# Tuning the maximum zone-centre phonon frequency without LO shift of SiGe (R-3m) by biaxial strain in the (10-10) plane

For SiGe (R-3m), the biaxial strain in the (10-10) plane that gives a maximum zone-centre phonon frequency without LO shift of 464.5 cm⁻¹, within 0.7 cm⁻¹, is sought with PBE calculations in GPAW 26.7.0. Runs can be made at 0, +1, +2 and +3 % and at no other settings.

The search starts at 0 % and gets 469.2 cm⁻¹. The first run used the extreme setting and gave a value that is too high, so only settings on one side remain. The next is +2 %, which gives 460.2 cm⁻¹. The last two runs, joined by a straight line, point to about +1.0 %. +1 % is the closest available and gives 464.6 cm⁻¹. This is within tolerance of the target, 464.5 cm⁻¹, and the search ends after three runs.

Every run described, listed in order:

| strain (%) | max. phonon at Γ, no LO shift (cm⁻¹) |
|---|---|
| 0 | 469.2 |
| 2 | 460.2 |
| 1 | 464.6 |